### Locating the target Grüneisen parameter in a screen of crystals that contain cadmium

Which of 12 crystals that contain cadmium has a Grüneisen parameter of 1.46, within 0.08? We calculate the Grüneisen parameter for one candidate at a time, with PBEsol in VASP. The Debye temperature of each candidate is known from earlier calculations:

| candidate | structure | elastic Debye temperature (K) |
|---|---|---|
| Cd2HgS3 | Imm2 | 196.7 |
| MgCdTe2 | R3m | 168.9 |
| CaCd3O4 | Pm-3m | 408.9 |
| CdPb3F8 | Pm-3m | 240.9 |
| CdGeN2 | R-3m | 481.4 |
| Cd2TeSe | Cm | 165.9 |
| Sc2CdSe4 | I-4 | 149.1 |
| CaCd2P2 | P-3m1 | 326.5 |
| SrCd3O4 | Pm-3m | 384.6 |
| CdPb2SeS2 | P-3m1 | 208.9 |
| KCdP | P4/nmm | 249.0 |
| MgCdTe2 | P3m1 | 165.6 |

The choice is guided by earlier results for crystals that contain cadmium: there, a higher Debye temperature mostly means a larger Grüneisen parameter.

We start with CaCd3O4. Its Grüneisen parameter comes out as 1.89. The result is above the target, so the next candidate has a lower Debye temperature. CaCd2P2, at 326.5 K, gives 1.50. That matches the target of 1.46, so this crystal is the one sought. The search ends after two runs.